## Adjusting the biaxial strain in the (001) plane to reach a target maximum atomic spin moment in FeCoB2 (I-4m2)

At which biaxial strain in the (001) plane does the maximum atomic spin moment of FeCoB2 (I-4m2) reach 1.358 μB? We allow a tolerance of 0.006 μB and find the answer with LDA calculations in VASP 6.6.1. The atomic positions and cell shapes come from an earlier relaxation with PBE. The settings available to us are limited to -2.25, -1.5, -0.75 and 0 %, so the search has to stay within these values.

We begin at 0 %. This first run gives 1.475 μB. A value that is too high at an extreme setting narrows the search a good deal: only the settings on one side are left. Following this, we move on to -0.75 %. The calculation gives 1.444 μB.

A linear estimate from the last two runs puts the target at about -2.83 %. The nearest setting we can use is -2.25 %, which gives 1.360 μB. That result lies within the tolerance, and we can stop here. The search took three runs.